The question is which of 8 crystals of two elements has a minimum direct gap of 4.706 eV, within 0.100 eV. I calculated the minimum direct gap for one candidate at a time, with B3LYP in VASP. The crystal structures had been relaxed beforehand with HSE06+D3, a different method from the one used here.

This table lists the known mean atomic mass of every candidate.

| candidate | structure | mean atomic mass (u) |
|---|---|---|
| Te2C | Pnma | 89 |
| As2Se3 | C2/m | 77 |
| CO2 | Pnma | 15 |
| HgCl2 | Pnma | 90 |
| CS2 | Pnma | 25 |
| HgCl2 | CdI2 type | 90 |
| Se2C | Pnma | 57 |
| InSe | P6_3/mmc | 97 |

I went by a trend seen in earlier results for crystals of two elements. Those with a higher mean atomic mass mostly have a smaller minimum direct gap.

The search began with HgCl2 (Pnma). That gives 4.569 eV.

The value is too low. Next came Te2C, with a lower mean atomic mass of 89 u. That gives 2.197 eV.

With Te2C, the rule of thumb failed. Other factors besides mean atomic mass matter here. The next candidate, Se2C, has a lower mean atomic mass of 57 u and gives 3.747 eV.

Too low, so I picked CS2, whose mean atomic mass is lower at 25 u. Its result is 4.651 eV.

This is the one. The search among the crystals stops here.